For AlAs (zinc blende), the question was at which thickness of a film with (110) faces its ionisation energy would equal 6.103 eV, within 0.020 eV. It was answered with HSE06@PBE calculations run in GPAW. The structures used here had first been relaxed with r2SCAN. No runs were possible at settings other than 4, 8, 12.1 and 16.1 Å.

The first calculation was done at 8 Å and gave 5.781 eV. The value was below the target. With only one run the direction was unknown, so a second run followed at 4 Å, giving 6.113 eV. This met the target within the tolerance. In all, two runs were made.